### Thickness of a film with (111) faces required for a target work function in NiSi2 (fluorite)

To find the thickness of a film with (111) faces giving NiSi2 (fluorite) a work function of 4.593 eV (tolerance 0.004 eV), a series of PBEsol calculations was run in GPAW 26.7.0. Only the settings 6.2, 9.3, 12.4 and 15.6 Å can be run.

Run 1 at 6.2 Å gives 4.529 eV. Because the first run was made at an end setting and gave a value below the target, the search can continue on one side only. The next run uses 9.3 Å and gives 4.538 eV. Direction correct, step insufficient. The next run at 12.4 Å gives 4.596 eV. This is within the tolerance, and the search ends.